At which biaxial strain in the (0001) plane the strain normal to the plane of SnSb2Te2Se2 (R-3m) comes to 2.1 %, within 0.2 %, is settled here by calculations with PBEsol in VASP. Only the settings -1.6, -0.8, +0.8 and +1.6 % were available for the runs.

With +1.6 % as the first setting, the result is −2.2 %. It is known that a crystal that is stretched in a plane usually gets thinner across it. With the present value too low, the next run therefore uses −0.8 %, which yields 1.1 %. According to a linear estimate from the last two runs, the target lies near −1.53 %. The closest available setting, −1.6 %, gives 2.2 %. This is within the tolerance, so the search ends here.